**Matching a target lattice parameter a within a set of crystals of space group R-3c that contain oxygen**

In this protocol the lattice parameter a of 8 crystals of space group R-3c that contain oxygen is calculated one crystal after the other with AM05 in SIESTA until one of them reaches 4.4981 Å within 0.0200 Å.

The following table lists the mean atomic mass of each candidate, which is already known.

```
candidate,mean atomic mass (u)
Ga2O3,37.5
LaNiO3,49.1
ScAlO3,24.0
InBO3,34.7
GaBO3,25.7
AlBO3,17.2
ZnCO3,25.1
VBO3,21.9
```

The choice of candidate follows a trend seen in earlier results for crystals of space group R-3c that contain oxygen: where the mean atomic mass is higher, the lattice parameter a is mostly larger as well. For InBO3, with which the search opens, the result is 4.8853 Å. The result is above the target, so we continue with VBO3, a candidate with a lower mean atomic mass (21.9 u), and obtain 4.6087 Å. Because the last result is too high, we move to AlBO3, whose mean atomic mass of 17.2 u is lower. The calculation yields 4.4878 Å. With this value inside the tolerance, the crystal sought has been found, and the search ends after three runs.